I searched 12 crystals that contain tin for a formation energy of -1.58 eV/atom, allowing 0.08 eV/atom. The calculations were made with SevenNet-l3i5 in SevenNet, one candidate after another. The mean atomic mass is already known for every candidate and is listed below:

```
candidate                  mean atomic mass (u)
Mn3GaCo3Sn (P4mm)                         66.26
MgZn2CdSn2O8 (C2/m)                       45.21
GeSnO3 (cubic perovskite)                 47.87
Nb3Sn (Pm-3n)                             99.36
TaGaSn2O6 (P4/mmm)                        58.41
ZnSnAs2 (P-4m2)                           83.48
SrZr2SnO6 (Pmm2)                          48.48
BaSn2PbO6 (Amm2)                          67.79
Ti2SnPb3O9 (P4mm)                         65.34
SrSn2Sb2 (P-3m1)                         113.71
TaSn2BiO6 (Fm-3m)                         72.33
Ge7Sn (Amm2)                              78.39
```

The search was guided by a trend seen in earlier results for crystals that contain tin, namely that a higher mean atomic mass mostly comes with a higher formation energy.

The first candidate was ZnSnAs2, for which the formation energy came out as -0.19 eV/atom. This value is too high. A lower mean atomic mass was called for, so I chose SrZr2SnO6, at 48.48 u, which gave -2.80 eV/atom. A linear estimate from the last two results gives a mean atomic mass of about 64.84 u. The closest remaining candidate is Ti2SnPb3O9, with 65.34 u, which gave -2.01 eV/atom. A straight line through the last two results puts the target at a mean atomic mass of about 74.52 u. Of the candidates left, TaSn2BiO6 comes nearest, at 72.33 u, and it gave -1.52 eV/atom. The search can stop here, as this crystal matches the target value, -1.58 eV/atom.